# Selecting crystals that contain strontium by band gap

Calculations with PBE in CP2K, done one candidate at a time, are used to find which of 10 crystals that contain strontium has a band gap of 3.187 eV within 0.100 eV. Each candidate's formation energy, taken from earlier calculations, is shown in the following table.

```
candidate	formation energy (eV/atom)
BaSrZrTiO6 (Pmm2)	-3.20
SrTa3C6 (R3m)	0.11
Na2SrTa2Te7 (I4/mmm)	-0.43
BaSrPt2P2 (P-3m1)	-1.06
BaSrTi2O6 (Pm)	-3.11
Sr4Bi3 (I-43d)	-0.89
Sr4Sn3 (I-43d)	-0.45
SrGaGeH (P3m1)	-0.47
BaSrZr2O6 (Pmm2)	-3.28
Ba2SrZr3O9 (Cmmm)	-3.28
```

Among crystals that contain strontium, a higher formation energy has mostly gone with a smaller band gap in earlier results, and the search uses this to choose. The search opens with Sr4Sn3, whose band gap comes out as 0.000 eV. The value is below the target. A candidate with a lower formation energy, BaSrZr2O6 at −3.28 eV/atom, gives 3.179 eV. This is the crystal the search was looking for, found after two runs.